# Tuning the volume per atom of NiAgPt2Si4 (Pm) by biaxial strain in the (001) plane

The aim is to find the biaxial strain in the (001) plane at which NiAgPt2Si4 (Pm) has a volume per atom of 14.321 Å³ to within 0.030 Å³. Each run is a PBEsol calculation in Quantum ESPRESSO. No settings other than -1.5, 0, +1.5 and +3 % can be run.

A first calculation at 0 % returns 14.511 Å³. The search moves to -1.5 %, because the value is too high and stretching a crystal usually gives it more volume. The result there is 14.335 Å³. This meets the target: at -1.5 % the value is 14.335 Å³, after two runs.